Finding the strain along [100] under uniaxial stress that gives Si4GeSnN8 (Pm) a chosen transverse strain

The question is at which strain along [100] under uniaxial stress the transverse strain of Si4GeSnN8 (Pm) reaches 0.473 %, within 0.060 %. Calculations with PBE in VASP 6.6.1 answer it. The calculations cover only the settings -2.4, -1.2, +1.2 and +2.4 %.

The search starts at +1.2 %. This gives -0.297 %.

The next run uses -2.4 % and gives 0.576 %. This choice follows from the last result, which was too low, and from the fact that a crystal that is stretched in one direction usually shrinks across it.

The results at -2.4 % and +1.2 % enclose the target. The next run is at -1.2 %, which lies between them. It gives 0.289 %.

The best available setting is -2.4 %, with 0.576 %. It is not within the tolerance of the target, 0.473 %. The target falls between the results of the neighbouring settings -2.4 % and -1.2 %. Interpolating linearly between them gives about -2.0 %.